The task is to determine at which pressure the mean nearest-neighbour distance of Li2Be2TeC (P4mm) comes to 2.08 Å within 0.01 Å. Each run is a PW91 calculation in GPAW. We are restricted to the settings 0, 5, 10, 15 and 20 GPa, and no other runs can be performed.

Starting at 0 GPa, we find 2.15 Å. So far the value is too high. Since pressure usually brings the atoms closer together, the next setting should lie on the side that corrects this, and we therefore try 5 GPa, which gives 2.10 Å. Since the last step helped but fell short, we go on to 10 GPa, which gives 2.08 Å. The result lies within the tolerance, and the search for 2.08 Å is complete after three runs.